Which of 10 crystals that contain lithium has a maximum zone-centre phonon frequency without LO shift of 837 cm⁻¹, within 20 cm⁻¹? The maximum zone-centre phonon frequency without LO shift is calculated with SevenNet-0 in SevenNet 0.13.0, one candidate at a time.

We start from known values. The bulk modulus of each candidate has been calculated before, and the table shows the results.

| candidate | structure | bulk modulus (GPa) |
|---|---|---|
| KLiTa2O6 | Cmmm | 136.22 |
| LiCuAgSe2 | C2/m | 44.91 |
| LiGe2BiO6 | P4/mmm | 167.52 |
| Li2TaNbO6 | Amm2 | 63.72 |
| SrLi2MgP2O8 | P-3 | 85.17 |
| Li3Ag3Sn2 | Pmm2 | 47.48 |
| Li2Cd2PN | R3m | 63.46 |
| Ba2LiScO4 | P4/mmm | 67.37 |
| Li4TaAlO6 | Amm2 | 81.79 |
| LiLaSb2 | P4/nmm | 49.64 |

Among crystals that contain lithium, a higher bulk modulus mostly goes with a higher maximum zone-centre phonon frequency without LO shift, according to earlier results. This helps us choose the next candidate.

1. For the first candidate, LiCuAgSe2, we obtain a maximum zone-centre phonon frequency without LO shift of 422 cm⁻¹.
2. This is too low, so we turn to a crystal with a higher bulk modulus: SrLi2MgP2O8, with 85.17 GPa. It gives 1052 cm⁻¹.
3. Drawing a straight line through the last two points, we expect the target near a bulk modulus of 71.43 GPa. The closest remaining candidate is Ba2LiScO4, at 67.37 GPa, which yields 764 cm⁻¹.
4. Since the value is too low, we look for a higher bulk modulus. Li4TaAlO6, at 81.79 GPa, gives 824 cm⁻¹.

The result fits the target of 837 cm⁻¹, so this is the crystal we wanted. In all, the search took four runs.